## Worked example: the pressure at which TiCoSb (half-Heusler) reaches a given lattice parameter a

The task is to find the pressure at which TiCoSb (half-Heusler) has a lattice parameter a of 5.684 Å, within 0.004 Å. Each trial is an LDA calculation in ABINIT. Runs are available at 0, 2, 4 and 8 GPa only, so the answer must be sought among these settings.

The opening run is made at 0 GPa, and it returns 5.767 Å. It is known that pressure usually shortens the lattice parameters. With the present result too high, that points us towards 4 GPa, and the calculation there gives 5.724 Å. A straight line through the last two runs reaches the target at about 7.7 GPa. The nearest available setting is 8 GPa, which gives 5.685 Å. This is within the tolerance, so the search stops here.